Our task is to find, among 15 crystals that contain tin, a crystal whose Young's modulus is 170.79 GPa, within 7.00 GPa. We use SevenNet-0 in SevenNet and calculate one candidate after another.

From earlier calculations we already know the formation energy of each candidate. Here they are:

```
candidate	formation energy (eV/atom)
Cu2AuSn3 (P6_3/mmc)	-0.096
HfSnO4 (Cmmm)	-2.630
TiSnPb2O6 (P4mm)	-1.888
Sn2SeS (R-3m)	-0.424
Ba3NbSn2O9 (P-3m1)	-2.431
CoNiPd4Sn2 (Pmmm)	-0.334
Si5Sn3 (R3)	0.306
MgSi2Ge2Sn3N8 (P1)	-0.319
CuAg2Sn (Pm)	0.018
TiSnPb2O6 (P4/mmm)	-1.857
SiGeSnO6 (P1)	-1.953
Mg2Zn2SiSnO8 (C2/m)	-2.070
Si5Sn2Pb (P-42m)	0.289
Si5GeSn2 (Cmm2)	0.090
HfSnO3 (cubic perovskite)	-2.465
```

To choose well, we use what earlier results show for crystals that contain tin, namely that a higher formation energy mostly comes with a lower Young's modulus.

We begin with SiGeSnO6, and the result is 48.77 GPa.

Since the result is too low, the next candidate should have a lower formation energy. We take HfSnO4 (-2.630 eV/atom) and get 220.89 GPa.

With a straight line through the last two results, the target should be at a formation energy of about -2.433 eV/atom. Nearest to that among the rest is Ba3NbSn2O9, at -2.431 eV/atom, which gives 171.29 GPa.

This is the one we were after, with the target of 170.79 GPa met, and the search ends after three runs.